# Selecting from crystals that contain tungsten by minimum direct gap

We have 10 crystals that contain tungsten and want one with a minimum direct gap of 0.883 eV, within 0.070 eV. The minimum direct gap is calculated for one candidate at a time, with rVV10 using VASP. Each candidate's formation energy has been calculated before, and the values are summarised below.

| candidate | formation energy (eV/atom) |
|---|---|
| W4TeS7 (P3m1) | -0.74 |
| WMo3Se12 (Pm) | -0.07 |
| WMo3S8 (P-6m2) | -0.95 |
| W4Te7Se (Pm) | -0.02 |
| W2Te3Se (P3m1) | -0.06 |
| WMo3Te4Se4 (Imm2) | -0.33 |
| ZnWO4 (C2/c) | -2.07 |
| W3MoSe8 (P-6m2) | -0.48 |
| WMoO6 (Pmn2_1) | -2.18 |
| WMoTe4 (C2/m) | -0.07 |

The choice is guided by earlier results for crystals that contain tungsten. In these, a higher formation energy mostly comes with a smaller minimum direct gap. Our first choice is W2Te3Se, and its minimum direct gap turns out to be 0.524 eV. Below the target: a lower formation energy is needed, and WMo3Te4Se4, at -0.33 eV/atom, gives 0.931 eV. That is close enough to 0.883 eV, and the search ends with this crystal.